The aim is to find, among 9 crystals that contain potassium, one with a minimum direct gap of 2.06 eV within 0.05 eV. Candidates are calculated one after the other with PBE in VASP 6.6.1. Earlier calculations give the formation energy for every candidate, as shown in the following table.

| candidate | formation energy (eV/atom) |
|---|---|
| KBiTe2 (R-3m) | -0.62 |
| KV2SbO8 (R-3) | -2.08 |
| K2TaNbO6 (P4mm) | -2.61 |
| K6ZnS4 (P6_3mc) | -1.07 |
| K2TaNbO6 (Pmm2) | -2.62 |
| KAgH2O2 (Pm) | -0.89 |
| K5NaS3 (P-62m) | -0.89 |
| K2HgO2 (I4/mmm) | -1.08 |
| K2TaVO6 (Fm-3m) | -2.38 |

Among crystals that contain potassium, a higher formation energy has mostly gone with a smaller minimum direct gap in earlier results, and the search uses this as a guide.

1. The search begins with K2TaNbO6 (Pmm2). Its minimum direct gap is 2.12 eV.
2. This is too high, so a crystal with a higher formation energy is next: K2TaNbO6 (P4mm), with a formation energy of -2.61 eV/atom. It gives 2.40 eV.
3. Against the rule of thumb, the value for K2TaNbO6 (P4mm) departs from the target. The formation energy is therefore only a partial guide, and the search continues. Being above the target, this calls for a higher formation energy. KV2SbO8, at -2.08 eV/atom, gives 2.67 eV.
4. The result for KV2SbO8 moved away from the target, against the rule of thumb, so the formation energy is not all that counts. The search continues. Being above the target, this calls for a higher formation energy. K2HgO2, at -1.08 eV/atom, gives 2.09 eV.

This crystal meets the target of 2.06 eV within the tolerance, and the search stops.